Suppose we need B2PN (P3m1) with a volume per atom of 9.833 Å³, within 0.200 Å³. Which share of P replaced by Sb achieves this? Calculations with r2SCAN+SOC in the unnamed code will tell. Calculations are available only at the following settings: 0, 33.3, 66.7 and 100 %.

To start, we try 0 %, which gives 8.791 Å³. Our first choice was an extreme setting, and it produced a value that is too low. Only one side of the range is left to search. Running 33.3 % gives 9.739 Å³. Here the result meets the target within the tolerance, and the search is complete after two runs.